## Picking a crystal by its mean nearest-neighbour distance from crystals of space group R3m that contain arsenic

The question is which of 11 crystals of space group R3m that contain arsenic has a mean nearest-neighbour distance of 2.5432 Å, to within 0.0080 Å. To answer it, we calculate the mean nearest-neighbour distance candidate by candidate, using r2SCAN+D3(BJ)-ATM in the unnamed plane-wave code.

We already have the mean atomic mass for all candidates, as listed here:

```
candidate,mean atomic mass (u)
Al3InBAs5,58
Al4GaSbAs4,60
Ga4In4BiSb3As4,101
Al2InBAs4,60
ZnGaAsS,61
GaInSbAs,95
CdSnAsP,84
GaAsTeSe2,86
ZnAlAsSe,62
Ga4In4Bi3SbAs4,112
GaInBiAs,117
```

To choose well, we use what earlier results show for crystals of space group R3m that contain arsenic, namely that a higher mean atomic mass mostly comes with a larger mean nearest-neighbour distance. We start with GaInBiAs. Its mean nearest-neighbour distance comes out as 2.5691 Å. Since the result is too high, the next candidate should have a lower mean atomic mass. We take Ga4In4Bi3SbAs4 (112 u) and get 2.5617 Å. If we draw a straight line through the last two results, the target falls at a mean atomic mass of about 100 u. The closest remaining candidate is Ga4In4BiSb3As4 (101 u), which gives 2.5499 Å. So this is the crystal we were looking for, and the search stops here after three runs.